### Finding a crystal with a set density among crystals of four elements

To find which of 14 crystals of four elements reaches a density of 11.872 g/cm³ within 0.300 g/cm³, we ran PBEsol calculations in VASP 6.6.1, one candidate at a time. The mean atomic mass was already known for every candidate and is listed below.

| candidate | structure | mean atomic mass (u) |
|---|---|---|
| La2YAlO6 | P3m1 | 49.0 |
| Rb2CdSe2O6 | R-3m | 48.8 |
| W2MoSi5Ge | Cm | 75.2 |
| Ba2ZrMoO6 | Fm-3m | 55.8 |
| Al2In3BN6 | P31m | 41.1 |
| MgZnCd2Te4 | Pmm2 | 103.1 |
| K4SrSe2I2 | P4/mmm | 72.9 |
| AlGa3SbAs3 | R3m | 72.8 |
| AuSn2AsO6 | Pmm2 | 60.5 |
| PbSbNO2 | P4/mmm | 75.0 |
| BaZr2PbO6 | Amm2 | 62.3 |
| MnAgPtGe | F-43m | 107.6 |
| InCoAgPd3 | P3m1 | 100.1 |
| Mg3ZnSeS3 | Amm2 | 39.2 |

The choice followed earlier results for crystals of four elements, in which a higher mean atomic mass was mostly accompanied by a higher density.

1. A first calculation for La2YAlO6 gave 6.004 g/cm³.
2. Too low. The next candidate, InCoAgPd3, had a higher mean atomic mass of 100.1 u and came out at 10.939 g/cm³.
3. Since the result was too low, we chose MnAgPtGe, with a higher mean atomic mass (107.6 u). Its result was 11.700 g/cm³.

It was within the tolerance, so this crystal was the one sought and the search stopped.